Goal: among 13 crystals that contain tungsten, find one with a formation energy of −1.04 eV/atom within 0.04 eV/atom. Each candidate is calculated in turn with r2SCAN+D3(BJ) using GPAW. For guidance, the known mean atomic mass of each candidate appears in the following table.

```
candidate,structure,mean atomic mass (u)
NbWSe4,Cm,99
W3MoTeSe3S4,Pm,95
WMo3Se2S6,Cm,68
WAsI,Pm,129
Nb2W2Se7S,P3m1,95
TaW3Te5Se3,Pm,134
W3Se2S4,Cm,93
ReWMo2P4I4,Pm,99
HfWSe4,Cm,113
NbWMo2S8,Pmm2,60
W2TeS3,C2/m,99
TiWSe4,Pmma,91
VWS4,Cm,61
```

Guiding the choice is a trend from earlier results for crystals that contain tungsten: those with a higher mean atomic mass mostly have a higher formation energy.

For TiWSe4, the first candidate, the formation energy is −0.83 eV/atom. With the value too high, WMo3Se2S6 is tried next for its lower mean atomic mass of 68 u. Result: −0.98 eV/atom. Above target, so the search moves to a lower mean atomic mass: VWS4 at 61 u gives −1.03 eV/atom. This crystal is the one sought, matching −1.04 eV/atom. The search ends after three runs.